**The pressure at which NbN (rock salt) attains a chosen lattice parameter a**

Using VASP 6.6.1 with PBE, we looked for the pressure at which NbN (rock salt) attains a lattice parameter a of 4.394 Å, accepting results within 0.002 Å. Runs are available at 0, 2.5, 5, 7.5 and 10 GPa and at no other settings.

The first run, at 10 GPa, gives 4.374 Å. The value so far is too low. Since pressure usually shortens the lattice parameters, the next run moved to 7.5 GPa, which gave 4.385 Å.

The linear estimate based on the last two runs is about 5.5 GPa. Running at 5 GPa, the nearest setting on offer, gives 4.395 Å. This is close enough to 4.394 Å to satisfy the tolerance, and the search stops at this point.

The runs are gathered below, in the same order in which they were performed.

```
pressure (GPa),a (Å)
10,4.374
7.5,4.385
5,4.395
```